## Biaxial strain in the (0001) plane and the band gap of ZnSiN2 (R3m)

This section determines the biaxial strain in the (0001) plane at which the band gap of ZnSiN2 (R3m) reaches 1.31 eV, within 0.01 eV, using r2SCAN+D4 calculations in VASP. Runs can be carried out at -1.5, -0.75, 0, +0.75 and +1.5 %, and at no other setting.

The first run, at 0 %, gives 1.19 eV.
The value is below the target, but one result cannot show how the setting should change. A second run at +1.5 % gives 1.04 eV.
By a linear estimate through the last two points, the target lies at about -1.20 %. The next run therefore uses -1.5 % and gives 1.31 eV.
The result therefore matches the target of 1.31 eV within the tolerance, and no further runs are needed.